Progress on finding the biaxial strain in the (001) plane that gives GaN (zinc blende) the wanted band gap

Using GLLB-SC in GPAW 26.7.0, we searched for the biaxial strain in the (001) plane that brings the band gap of GaN (zinc blende) to 2.753 eV, with a tolerance of 0.020 eV. Before these calculations, the crystal structures had been relaxed with PBEsol. The calculations could only be carried out at 0, +0.8, +1.6 and +2.4 %, so the answer has to be read from these settings.

The search opened with a run at +0.8 %, which gave 2.873 eV.

The result lay too high. To learn which way to move, we ran a second calculation at +1.6 %, giving 2.753 eV.

That is close enough to the target of 2.753 eV, and no further runs were needed.